To identify a crystal with a work function of 3.860 eV (tolerance 0.100 eV) among 10 films with (11-20) faces, PBE calculations were run in SIESTA for one candidate at a time. Previously calculated values of the mean nearest-neighbour distance for the candidates are summarised below.

```
candidate        crystal structure                    film  mean nearest-neighbour distance (Å)
InAuPdSn(11-20)                  –  8 Å, In at the surface                                 2.77
Ca2P(11-20)                   R-3m                  14.6 Å                                 2.78
Na6SiTe(11-20)               P-6m2                  13.3 Å                                 3.01
AgAuPdSn(11-20)                  –  8 Å, Ag at the surface                                 2.78
CdNiSe2(11-20)                 R3m                   4.1 Å                                 2.39
KCrS2(11-20)                  R-3m                   3.6 Å                                 2.52
AlCoNi(11-20)                 P3m1                   3.9 Å                                 2.40
SrLa(11-20)                WC type                   5.8 Å                                 3.71
LuScBiSb(11-20)                  –  9 Å, Bi at the surface                                 2.94
NbSbF(11-20)                   R3m                   7.6 Å                                 2.37
```

Candidates were selected using the trend found earlier for films with (11-20) faces: a larger mean nearest-neighbour distance mostly came with a smaller work function.

1. A first calculation for KCrS2(11-20) yielded a work function of 2.998 eV.
2. As the last result was too low, the search moved to a smaller mean nearest-neighbour distance and took NbSbF(11-20) (2.37 Å), giving 4.664 eV.
3. A linear estimate from the two most recent results put the target near a mean nearest-neighbour distance of 2.44 Å. The closest remaining candidate was AlCoNi(11-20), with 2.40 Å, which yielded 3.909 eV.

This crystal was therefore the one sought, and the search ended.